# The biaxial strain in the (001) plane at which Ga4As3P (Amm2) reaches a chosen mean nearest-neighbour distance

Using r2SCAN+rVV10 in the unnamed code, I searched for the biaxial strain in the (001) plane at which the mean nearest-neighbour distance of Ga4As3P (Amm2) equals 2.3889 Å, within a tolerance of 0.0030 Å. Please keep in mind that the runs are restricted to -3, -1.5, 0, +1.5 and +3 %.

At +1.5 %, the first calculation gave 2.4150 Å. With the result too high, I relied on the fact that stretching a crystal usually moves its atoms apart. That points towards -1.5 %, which gave 2.3883 Å. With this result the target is met within the tolerance, after two runs.